The question is which biaxial strain in the (001) plane brings the band gap of Ga3AlN4 (Pm) to 4.370 eV, within 0.010 eV. Calculations with PBE0@PBE in GPAW answer it. These calculations start from structures relaxed with PBE. Runs are possible only at -3, -2, -1 and 0 %.

At 0 %, the first result is 4.129 eV. The first setting lay at the edge of the range. The resulting value was too low. The search could only continue in one direction. It continued with −1 %. The value there is 4.226 eV. The last step went the right way, but not far enough. The next run goes further, to −2 %. It gives 4.307 eV. A straight line through the last two runs reaches the target near −2.8 %. The nearest available setting is −3 %. It gives 4.373 eV. The value falls inside the tolerance. The search took four runs in all.